# Identifying a crystal with a specified formation energy among crystals of space group Amm2 that contain carbon

This section searches 11 crystals of space group Amm2 that contain carbon for a formation energy of 0.305 eV/atom, with a tolerance of 0.060 eV/atom. The formation energy of each candidate is computed in turn with VASP at the LDA level. The table below lists the volume per atom of each candidate, taken from earlier calculations.

\begin{tabular}{lr}
\hline
candidate & volume per atom (Å³) \\
\hline
Ta2WCN2 & 11.1 \\
SnH5CI3N2 & 19.5 \\
Ta2NbCN2 & 11.3 \\
SnH5CBr3N2 & 16.3 \\
CoCuBC & 7.9 \\
TiTa2CN2 & 11.1 \\
Ni2BC & 7.7 \\
Ta2VCN2 & 10.8 \\
Ta2MoCN2 & 11.0 \\
NiCuBC & 8.1 \\
CuRuBC & 8.8 \\
\hline
\end{tabular}

Among crystals of space group Amm2 that contain carbon, a larger volume per atom has mostly gone together with a lower formation energy in earlier results, and the choice was made accordingly. The first calculation is for Ta2VCN2 and gives −1.091 eV/atom. The value is under the target. Next is CoCuBC, whose volume per atom is smaller, at 7.9 Å³. The result is 0.306 eV/atom. The search ends here, as this crystal fits the target. In total, two runs were made.